**A chosen density sought among crystals that contain gallium**

Among 12 crystals that contain gallium, one with a density of 7.344 g/cm³, within 0.200 g/cm³, was to be found. Candidates were calculated one at a time with PBEsol in the unnamed plane-wave code.

The mean atomic mass is already known for every candidate and is listed below:

```
candidate,mean atomic mass (u)
ScAl3Ga2N6 (Cm),29.1
GaIn2SbAs2 (I-4m2),95.2
AlGa3Si4Pb4H4 (P3m1),73.8
MgGaInS4 (R3m),48.2
Al2GaInBAs5 (R3m),62.4
LaAl2Ga2 (P-3m1),66.5
AlGaCu2Rh2Ru2 (P4mm),79.0
Ga2In2SbP3 (Cm),73.0
Ga2InN3 (P6_3mc),49.4
AlGa5As3P3 (Pm),57.8
AlGa3Bi3N (Pmm2),109.6
Lu2Sc2Ga2InN7 (Imm2),56.6
```

For crystals that contain gallium, a higher mean atomic mass has been found in earlier results to go mostly with a higher density. The choice was guided by this. The search was started with AlGa5As3P3, which gave 4.486 g/cm³. Too low, so the search moved to a higher mean atomic mass, choosing GaIn2SbAs2 at 95.2 u. It gave 5.590 g/cm³. To bring the result up, AlGa3Bi3N was taken next, as its mean atomic mass of 109.6 u is higher. It gave 7.347 g/cm³. This lies within the tolerance, and the search was stopped after three runs, with this crystal as the result.